Reaching a wanted mean nearest-neighbour distance in Ga4SbAs2P (Pm): a scan of the biaxial strain in the (100) plane

Using GFN1-xTB in tblite, we search for the biaxial strain in the (100) plane that gives Ga4SbAs2P (Pm) a mean nearest-neighbour distance of 2.4771 Å, within 0.0008 Å. The choice is limited to -1.5, -1, -0.5 and 0 %, because runs were possible only at these settings.

A first run at −1.5 % results in 2.4710 Å.
Up to this point the value was too low. It is known that stretching a crystal usually moves its atoms apart, so the search moved to −1 % and obtained 2.4770 Å.
This is within the tolerance, so the search ended after two runs.